# Minimum direct gap of PbTiO3 (P4mm) as a function of biaxial strain in the (001) plane

The task is to find the biaxial strain in the (001) plane at which the minimum direct gap of PbTiO3 (P4mm) reaches 2.21 eV, within 0.02 eV. PBEsol calculations in GPAW provide the answer. We can run calculations only at 0, +0.5, +1 and +1.5 %.

The search begins at +0.5 %, which gives 2.08 eV.

That is too low, and one run does not show which way to go, so the second run uses 0 %. It gives 2.21 eV. That meets the target of 2.21 eV within the tolerance, and the search stops.